The search concerns which of 12 crystals of space group P4/mmm that contain palladium has a density of 7.8 g/cm³ to within 0.4 g/cm³. Candidates are evaluated one by one using PBEsol in VASP 6.6.1.

The table below lists the previously known mean atomic mass of each candidate.

| candidate | mean atomic mass (u) |
|---|---|
| TiCdPd2 | 93 |
| Rb2PdBr4 | 85 |
| Cs2PdCl4 | 73 |
| Al2PdPt | 89 |
| K2PdBr4 | 72 |
| Cs2PdBr4 | 99 |
| Fe5Co2PdPt2 | 89 |
| PdRu | 104 |
| MnPd6Pt | 111 |
| Ni6PdPt | 82 |
| CoNi6Pd | 65 |
| Mg2ZnPd | 55 |

For crystals of space group P4/mmm that contain palladium, it is known from earlier results that the density is mostly higher where the mean atomic mass is higher. This relation is applied when candidates are chosen.

The search begins with MnPd6Pt, for which a density of 12.7 g/cm³ is calculated. Since this result is too high, a crystal with a lower mean atomic mass is selected next: Al2PdPt, with 89 u, which gives 10.4 g/cm³. From a straight line through the two most recent results, a mean atomic mass of about 64 u is expected to meet the target. CoNi6Pd (65 u) comes closest among those left and gives 9.8 g/cm³. The value exceeds the target, so a candidate with a lower mean atomic mass is chosen. For Mg2ZnPd (55 u), 5.6 g/cm³ is obtained. The search was concluded without a match. Based on the results obtained and the selection rule applied, the sought crystal is expected to have a mean atomic mass between 55 u and 65 u, but no untried candidate falls within this interval. The closest result, 9.8 g/cm³, was obtained for CoNi6Pd.